The task: find, among 12 crystals of three elements, a crystal whose density comes within 0.300 g/cm³ of 5.426 g/cm³. CP2K 2026.2 computes one candidate after the other with rev-vdW-DF2. The mean atomic mass of every candidate is already known, as the table below lists.

| candidate | structure | mean atomic mass (u) |
|---|---|---|
| Hf2GeN4 | R3m | 69.4 |
| GeSn3O4 | C2/m | 61.6 |
| CdHg5S6 | P31m | 109.0 |
| In2AsP | P-4m2 | 83.9 |
| Ga2Te2Se | R-3m | 94.7 |
| Ga3AlAs4 | P3m1 | 67.0 |
| MoSeS | P6_3mc | 69.0 |
| W4PI | P4mm | 148.9 |
| HfTaSi2 | P4/mmm | 103.9 |
| ZnPt2Sn | F-43m | 143.6 |
| BaTiO3 | P4mm | 46.6 |
| SnSeS | P-6m2 | 76.6 |

For crystals of three elements, earlier results link the two properties: where the mean atomic mass is higher, the density is mostly higher too. That pattern steers the search.

Ga2Te2Se goes first, with a density of 6.091 g/cm³.

Too high. We turn to SnSeS, whose mean atomic mass is lower at 76.6 u, and obtain 5.238 g/cm³.

After two runs, SnSeS delivers 5.238 g/cm³ and meets the target.